We seek the biaxial strain in the (10-10) plane at which MnSe (NiAs type) attains a volume per atom of 17.86 Å³, within 0.02 Å³, using PBEsol calculations in GPAW. Calculations are, however, available only at 0, +0.5, +1 and +1.5 %, so the answer must be drawn from these settings alone.

A first calculation at 0 % produces 17.65 Å³.

+1 % is the setting taken next. The reasoning is straightforward: the value is at present too low, and stretching a crystal usually gives it more volume. At +1 % the calculation gives 17.87 Å³.

The target of 17.86 Å³ is thereby met to within the tolerance, and the search stops here.

By interpolation, the setting that gives precisely 17.86 Å³ is about +0.955 %.